**Biaxial strain in the (0001) plane as a control on the volume per atom of Ti3SiC2 (P6_3/mmc)**

The aim here is to find the biaxial strain in the (0001) plane at which Ti3SiC2 (P6_3/mmc) attains a volume per atom of 11.894 Å³, to within 0.020 Å³. The volume per atom is computed with PBEsol in VASP 6.6.1. No settings other than 0, +0.8, +1.6 and +2.4 % were considered in the runs.

At 0 %, the initial run returns 11.754 Å³. The current value is too low, and the physics offers a clear guide here: stretching a crystal usually gives it more volume. Following this, the search turns to +0.8 %, where the value is 11.888 Å³. That result is close enough to the target, so no further runs are needed. In total the search took two runs.